**Screening crystals that contain arsenic by their shear modulus**

Here we search 10 crystals that contain arsenic for one whose shear modulus comes to 25.18 GPa within 0.60 GPa. Calculations with MACE-MPA-0+D3(BJ) in MACE are run for one candidate at a time. The table below lists the volume per atom for each candidate, taken from earlier calculations.

```
candidate           volume per atom (Å³)
Ga3In3Sb4As2 (Cm)                  29.53
Al2InSbAs2 (Imm2)                  26.13
Al6SbAs5 (P3m1)                    23.58
GaIn3As3P (Amm2)                   26.55
Al2InSbAs2 (Cm)                    26.28
Y4As2Se3 (P-6m2)                   27.04
Ga4InAs2P3 (R3m)                   22.34
In3AsPN (Cm)                       22.44
AlAs (zinc blende)                 22.76
NbAsO4 (P-1)                       13.73
```

A useful guide here comes from earlier results for crystals that contain arsenic. In these, a larger volume per atom is mostly found together with a lower shear modulus, and we chose candidates accordingly.

We start with Y4As2Se3. Its shear modulus is 14.89 GPa. The result is below the target. Following the rule of thumb, we turn to a smaller volume per atom and try Ga4InAs2P3 (22.34 Å³), which gives 35.20 GPa. A straight line through the last two results puts the target at a volume per atom of about 24.66 Å³. Of the candidates left, Al6SbAs5 comes nearest, with 23.58 Å³, and it gives 32.96 GPa. From a linear estimate based on the last two results, a volume per atom of about 27.89 Å³ should reach the target. The best match left is GaIn3As3P, at 26.55 Å³, which gives 23.31 GPa. Drawing a straight line through the last two results, we expect the target near a volume per atom of 25.97 Å³. The closest remaining candidate is Al2InSbAs2 (Imm2) (26.13 Å³), which yields 25.10 GPa. That matches the target of 25.18 GPa, and so this crystal is the one sought. The search took five runs in total.